Which pressure gives HfSi2GeO8 (Imm2) a band gap of 5.20 eV, within 0.03 eV? Each run is an HSE06@PBE calculation in GPAW. The calculations used structures previously relaxed with PBEsol. Runs are limited to 0, 5, 10 and 20 GPa.

At 0 GPa the calculation gives 4.57 eV.

With the first run at one end of the range and its value too low, there is only one direction left to search. 10 GPa comes next and yields 4.94 eV.

A straight line through the last two runs reaches the target at about 17.0 GPa. Nearest available setting: 20 GPa, giving 5.22 eV.

This is within the tolerance, so the search ends.